**Adjusting biaxial strain in the (111) plane to set the band gap of Si3N4 (I-43d)**

Calculations with PBE in VASP 6.6.1 were used to find the biaxial strain in the (111) plane that brings the band gap of Si3N4 (I-43d) to 3.870 eV within 0.009 eV. Within this data set, the setting takes the values -1, -0.5, 0, +0.5 and +1 % only.

The first run, at 0 %, gives 4.041 eV. Too high. With only one run, the direction is unknown, so +0.5 % was tried next. The result is 3.951 eV. Drawing a straight line through the last two points places the target at about +0.95 %. The run at +1 %, the nearest available setting, gives 3.865 eV. The result agrees with the target of 3.870 eV within the tolerance, so no further runs were made.

The runs are collected below in the order in which they were made.

```json
[
  {"strain (%)": 0, "band gap (eV)": 4.041},
  {"strain (%)": 0.5, "band gap (eV)": 3.951},
  {"strain (%)": 1, "band gap (eV)": 3.865}
]
```